## The mean nearest-neighbour distance of Ga2Cd3GeO8 (Cm) as a function of share of Cd replaced by Zn

At which share of Cd replaced by Zn does the mean nearest-neighbour distance of Ga2Cd3GeO8 (Cm) reach 1.957 Å, within 0.004 Å? We answered this with calculations using SevenNet-0 in SevenNet. Calculations are available only at 0, 33.3, 66.7 and 100 %, so the answer is limited to these settings.

At 66.7 %, the starting point, the result is 1.968 Å.

Since the value is too high and one run cannot tell which way to go, we checked 100 % as well and found 1.949 Å.

Between the neighbouring settings 66.7 % and 100 % the result crosses the target of 1.957 Å, but neither lies within the tolerance, so no available setting fits. Of the two, 100 % comes closest with 1.949 Å, and a linear estimate puts the target at about 86 %.